Runs with PBEsol in VASP determine at which biaxial strain in the (001) plane the maximum zone-centre phonon frequency without LO shift of PbTiO3 (P4mm) equals 741 cm⁻¹, within 4 cm⁻¹. Our setup supports runs at -3.6, -2.4, -1.2 and 0 % only.

Starting at 0 %, the calculation gives 656 cm⁻¹. The opening run at the extreme setting falls short of the target. This leaves settings on one side only, and -1.2 % comes next, with a result of 698 cm⁻¹. A straight line through the last two runs reaches the target at about -2.4 %. The nearest available setting is -2.4 %, which gives 726 cm⁻¹. A linear estimate from the last two runs puts the target near -3.0 %. We run at -3.6 %, the closest available setting, and obtain 739 cm⁻¹. That is within the tolerance, which ends the search after four runs.